**Target volume per atom for Tl3AsS3 (R3m): search over pressure**

The aim is to find the pressure at which Tl3AsS3 (R3m) has a volume per atom of 24.197 Å³, to within 0.200 Å³. Calculations use r2SCAN in VASP 6.6.1. Runs are possible only at 0, 2, 4 and 6 GPa, so the answer is limited to these settings.

Starting from 0 GPa, the calculation returns 27.630 Å³.

The current result is too high, and pressure lowers the volume per atom. The search accordingly continues with 4 GPa and obtains 24.315 Å³. The result is close enough to 24.197 Å³, and no further runs are needed.